# How the strain along [111] under uniaxial stress is chosen to give Si3N4 (I-43d) a wanted maximum zone-centre phonon frequency without LO shift

For Si3N4 (I-43d), a maximum zone-centre phonon frequency without LO shift of 914.21 cm⁻¹ is wanted, with a tolerance of 1.00 cm⁻¹. The strain along [111] under uniaxial stress is changed from run to run, and the maximum zone-centre phonon frequency without LO shift is calculated each time with PBEsol in the unnamed code. For this question, the settings at which runs can be carried out are -2, -1, 0, +1 and +2 %, and no others.

First, the calculation is run at 0 %, giving 920.29 cm⁻¹. Since the value is too high and the right direction is not yet known, a second run is made at +1 %. This gives 914.57 cm⁻¹. The difference from the target, 914.21 cm⁻¹, is now within the tolerance, so the search can be ended.